The question addressed here is what biaxial strain in the (0001) plane gives SiC (P6_3mc) an electronic permittivity of 7.13, to within 0.01. Each step is a calculation with PBE, carried out in VASP. The available settings are limited to -1.5, -0.75, 0, +0.75 and +1.5 %.

The search begins at -1.5 %, which yields 7.07. An undershoot at the very first run, which used the outermost setting, leaves a single direction open. Moving one step in that direction, to 0 %, gives 7.13. That lies close enough to 7.13, and the search stops after two runs.